Picking one of the crystals of space group R3m by its minimum direct gap

Among 10 crystals of space group R3m, I looked for one with a minimum direct gap of 0.692 eV to within 0.020 eV. The calculations were done with PBE in Quantum ESPRESSO 7.5, one candidate at a time.

From earlier calculations, the formation energy of each candidate is already known. Here they are:

```
candidate   formation energy (eV/atom)
MgCd4Se5                       −0.7419
ScInCdO4                       −2.0554
AlGa2B2P5                      −0.2212
Ge4SnTe4S                      −0.1577
SrCaPt3O8                      −1.3553
AlGa4As5                       −0.3788
Zn7CdTe8                       −0.4481
ZrAlAg2BO6                     −1.9225
ZnSn3Te3Se                     −0.2326
AlInP2                         −0.4098
```

The choice was guided by earlier results for crystals of space group R3m, where those with a higher formation energy mostly had a smaller minimum direct gap.

I started with SrCaPt3O8, which gave 0.908 eV. Too high, so the search moved to a higher formation energy. The next candidate, MgCd4Se5 with −0.7419 eV/atom, gave 0.710 eV. That matches the target of 0.692 eV within the tolerance, so this is the crystal I was looking for. It took two runs to find it.